Looking through crystals that contain sulfur for the right density

Among 9 crystals that contain sulfur, I'm looking for one whose density comes to 4.909 g/cm³, within 0.200 g/cm³. Method: r2SCAN in the unnamed code, one candidate per run. Here is the known mean atomic mass for every candidate:

\begin{tabular}{lr}
\hline
candidate & mean atomic mass (u) \\
\hline
BaS (CsCl type) & 85 \\
WS (zinc blende) & 108 \\
SnS (Pnma) & 75 \\
Ca3S (Cu3Au type) & 38 \\
H6C2SO2 (Cmcm) & 9 \\
ZnS (NiAs type) & 49 \\
Zr3S2 (R32) & 68 \\
BeS (NiAs type) & 21 \\
Li3HS (Pm-3m) & 11 \\
\hline
\end{tabular}

For crystals that contain sulfur, previous results show the density is mostly higher where the mean atomic mass is higher. We use this to pick the next candidate.

Candidate 1 is H6C2SO2, with a density of 1.485 g/cm³. Too low. Going to a higher mean atomic mass, I picked Zr3S2 (68 u), which gives 5.545 g/cm³. A straight line through the last two results puts the target at a mean atomic mass of about 59 u. Among the remaining candidates, ZnS comes nearest, at 49 u. It gives 4.932 g/cm³. This result fits, so this crystal is the answer and the search ends.